We search 12 crystals of space group P6_3/mmc that contain boron for one with a density of states near the Fermi level of 0.187 states/eV per atom, allowing 0.020 states/eV per atom either way. Each candidate is calculated on its own, with r2SCAN in VASP. Before we start, it helps to look at the volume per atom of each candidate. These values come from earlier calculations:

| candidate | volume per atom (Å³) |
|---|---|
| MgB | 13.2 |
| Cr2AlB | 11.2 |
| AgB | 12.9 |
| RuB2 | 8.9 |
| Ru2B3 | 9.4 |
| PtB | 11.3 |
| Ti2GaB | 14.7 |
| LiB | 10.8 |
| ReB2 | 9.1 |
| Nb2BAs | 14.9 |
| ScBC | 9.0 |
| Zr2InB | 19.8 |

We can use a trend seen in earlier results for crystals of space group P6_3/mmc that contain boron. Those with a larger volume per atom mostly have a higher density of states near the Fermi level, which tells us where to look. We start with Nb2BAs. Its density of states near the Fermi level comes out as 0.287 states/eV per atom. That is too high, so next we try a crystal with a smaller volume per atom: MgB, whose volume per atom is 13.2 Å³. It gives 0.221 states/eV per atom. A straight line through the last two results puts the target at a volume per atom of about 12.3 Å³. Of the crystals left, AgB comes nearest, with 12.9 Å³, and it gives 0.215 states/eV per atom. To bring the value down, we go to a crystal with a smaller volume per atom: PtB, at 11.3 Å³. This gives 0.368 states/eV per atom. Here the rule of thumb fails, since PtB gives a value further from the target. The volume per atom is not all that matters, so we keep searching. We are above the target, which points to a smaller volume per atom. The next candidate is ScBC, with a volume per atom of 9.0 Å³, and it gives 0.118 states/eV per atom. Following a straight line through the two latest results, we want a volume per atom near 9.6 Å³. Ru2B3, with 9.4 Å³, is the closest one left. It gives 0.193 states/eV per atom. So this is the crystal we were looking for, and the search stops here after six runs.